The objective was a volume per atom of 15.24 Å³ (tolerance 0.01 Å³) for LaNi3 (R-3m), adjusted through the strain along [1-100] under uniaxial stress. Runs were done in UPET with PET-OMat-S. The available runs covered -2, -1, 0, +1 and +2 %, and nothing in between or beyond.

At −2 %, the initial run yielded 15.16 Å³. Because stretching a crystal usually gives it more volume, and because the value so far was too low, the search continued with −1 %. This run gave 15.20 Å³. The last two runs, joined by a straight line, indicated about 0.0 %. At 0 %, the closest available, the result was 15.25 Å³. The tolerance was met, and the search ended here.